**Search over biaxial strain in the (001) plane for a chosen in-plane stress of ZrSi2Ge3N8 (C2)**

Calculations with PBEsol in Quantum ESPRESSO 7.5 are used to find the biaxial strain in the (001) plane at which ZrSi2Ge3N8 (C2) has an in-plane stress of -10.995 GPa, within 1.000 GPa. The set of permitted settings is limited to -3, -1.5, +1.5 and +3 %.

The initial run is made at +1.5 % and gives 5.076 GPa. The result is too high, and because more stretching needs more tensile stress, the search moves to -1.5 %. This run gives -5.595 GPa.

From the last two runs, a linear estimate places the target at about -3.0 %. At -3 %, the nearest setting available, the result is -11.687 GPa. The result matches the target -10.995 GPa within the tolerance, so no further runs are needed.

The table below lists all runs described above, in the order in which they were made.

```json
[
  {"strain (%)": 1.5, "in-plane stress (GPa)": 5.076},
  {"strain (%)": -1.5, "in-plane stress (GPa)": -5.595},
  {"strain (%)": -3, "in-plane stress (GPa)": -11.687}
]
```